Objective: identify which of 12 crystals that contain nitrogen has a minimum direct gap of 2.506 eV, within 0.090 eV. The minimum direct gap is calculated for one candidate at a time with r2SCAN in the unnamed code. The crystal structures were relaxed beforehand with PBE. For guidance, the previously known mean atomic mass of each candidate is listed.

```
candidate,mean atomic mass (u)
Al2Ga3InN6 (Cm),38.5
Sn3N4 (P31c),58.9
Sc3Ga2N5 (C2/m),34.4
Ge3N4 (P31c),39.1
Zr3Si3N8 (Imm2),33.6
Y2Sc2AlIn3N8 (P2),47.0
Sc3AlGa2N6 (Cm),32.1
GaIn3N4 (Cm),58.8
Sc3InN4 (C2/m),38.2
Si3Ge3N8 (Imm2),29.6
AlGaIn5N7 (R3m),54.9
Si2PbN4 (Cc),45.6
```

The choice is guided by earlier results for crystals that contain nitrogen: in these, the minimum direct gap is mostly smaller where the mean atomic mass is higher. Candidate 1: AlGaIn5N7. Calculated minimum direct gap: 0.231 eV. Below target. Selecting a lower mean atomic mass: Si3Ge3N8, mean atomic mass 29.6 u, result 2.568 eV. The search is complete: the crystal sought has been identified after two runs.